Suppose we need a crystal with a substitution energy of 1.9 eV, within 0.1 eV, and we have 12 cadmium-doped crystals to choose from. The substitution energy is calculated with PBEsol in VASP 6.6.1, one candidate at a time. Before we start, it helps to look at what earlier calculations tell us. The following table gives the distance to the site's neighbours for each candidate.

| candidate | crystal structure | defect | mean distance to neighbours (Å) |
|---|---|---|---|
| Al3InO6 | R3 | Cd-doped, cell of 40 atoms | 2.2068 |
| Al3Ga3Sb4As2 | Cm | Cd-doped, cell of 24 atoms | 2.6896 |
| MgCu2 | R-3m | Cd-doped, −1.5% biaxial strain in the (111) plane, cell of 24 atoms | 2.8976 |
| AlGa2Sb2As | P3m1 | Cd-doped, cell of 24 atoms | 2.6967 |
| Hf2ZnCuSi4 | P-4m2 | Cd-doped, cell of 32 atoms | 2.6205 |
| LuAl3 | P6_3/mmc | Cd-doped, cell of 24 atoms | 2.9722 |
| AlSb | Pa-3 | Cd-doped, cell of 32 atoms | 2.7993 |
| TiPd2WSi4 | P4/mmm | Cd-doped, cell of 32 atoms | 2.8873 |
| MgZnAg6 | P4/mmm | Cd-doped, cell of 32 atoms | 2.8944 |
| Al3AsP2 | Imm2 | Cd-doped, cell of 30 atoms | 2.5490 |
| Al2InAsP2 | Imm2 | Cd-doped, cell of 30 atoms | 2.5733 |
| AlGaIn2O6 | P-6m2 | Cd-doped, cell of 30 atoms | 2.2657 |

A helpful pattern comes from earlier results for cadmium-doped crystals: when the distance to the site's neighbours is larger, the substitution energy is mostly lower. We use this to decide where to look.

The first candidate is Cd-doped AlSb, and the calculation gives a substitution energy of 0.2 eV. To bring the value up toward the target, we pick a crystal with a smaller distance to the site's neighbours, namely Cd-doped AlGaIn2O6 with 2.2657 Å. It yields 3.0 eV. A linear estimate from the last two results gives a distance to the site's neighbours of about 2.4753 Å. The closest remaining candidate is Cd-doped Al3AsP2, at 2.5490 Å. The result is 1.8 eV. That is close enough to 1.9 eV, which makes this crystal the one we wanted. We needed three runs to find it.